Target: a band gap of 1.6 eV, within 0.1 eV, among 9 crystals that contain cadmium. Candidates are calculated sequentially with LDA in SIESTA. For all candidates, the mean atomic mass is available in advance:

| candidate | structure | mean atomic mass (u) |
|---|---|---|
| Li2CdPb | Heusler | 83.37 |
| Cd2HgF6 | Immm | 59.93 |
| CdTiO3 | Pna2_1 | 41.65 |
| ZrInCdNi2 | Cmmm | 87.17 |
| Mg2CdHg2Se5 | I-4m2 | 95.71 |
| Al2CdS4 | spinel | 42.09 |
| CdPbTeSe | R3m | 131.55 |
| MgCdSeS | P3m1 | 61.94 |
| CdSe | NiAs type | 95.69 |

The search draws on a trend seen in earlier results for crystals that contain cadmium, where a higher mean atomic mass mostly comes with a smaller band gap.

1. We begin with Li2CdPb, which gives 0.0 eV.
2. The result lies below the target. We therefore move to a lower mean atomic mass and try CdTiO3 (41.65 u), which gives 2.3 eV.
3. Linear estimate for the mean atomic mass at the target: about 54.35 u. Nearest remaining candidate: Cd2HgF6, at 59.93 u, giving 2.1 eV.
4. Too high. The next choice is MgCdSeS, whose mean atomic mass of 61.94 u is higher, and it yields 1.7 eV.

That matches the target within the tolerance, and the search stops.